Calculations with PET-MAD-S 1.6 in UPET are used to find, among 11 crystals that contain carbon, a crystal with a mean nearest-neighbour distance of 2.358 Å, within 0.030 Å. The candidates are treated one at a time. Each candidate is listed below together with its mean atomic mass, which is already known.

\begin{tabular}{lr}
\hline
candidate & mean atomic mass (u) \\
\hline
Si3GeC6 (Cm) & 23 \\
TaCrWC (P-3m1) & 107 \\
NbWC2 (R-3m) & 75 \\
Hf6Al2CN (C2/m) & 115 \\
Zr4CN (Cmmm) & 65 \\
Ta3VWC5 (Imm2) & 84 \\
CuSbC2O6 (R-3) & 31 \\
GeSn6C5 (R3) & 70 \\
Ge5C7 (Cm) & 37 \\
ZrNbC (R3m) & 65 \\
Ca3Hf3Pb2C2 (P-4m2) & 109 \\
\hline
\end{tabular}

The choice of candidates draws on earlier results for crystals that contain carbon, which indicate that a higher mean atomic mass mostly goes together with a larger mean nearest-neighbour distance. The search begins with ZrNbC, for which the calculation gives 2.220 Å. To raise the result, a candidate with a higher mean atomic mass is selected, namely NbWC2 (75 u). It yields 2.201 Å. Against the expected tendency, NbWC2 takes the value further from the target. Evidently, the mean atomic mass does not determine the outcome on its own. To raise the result, a candidate with a higher mean atomic mass is selected, namely Ta3VWC5 (84 u). It yields 2.168 Å. The value obtained for Ta3VWC5 moved in the wrong direction, indicating that the mean atomic mass is not all that governs the result. To raise the result, a candidate with a higher mean atomic mass is selected, namely TaCrWC (107 u). It yields 2.276 Å. Since the result falls short of the target, the next candidate is chosen with a higher mean atomic mass. This is Hf6Al2CN, with a mean atomic mass of 115 u, and its calculation yields 2.373 Å. The deviation from the target lies within the tolerance. This crystal is accordingly the one sought, found after five runs.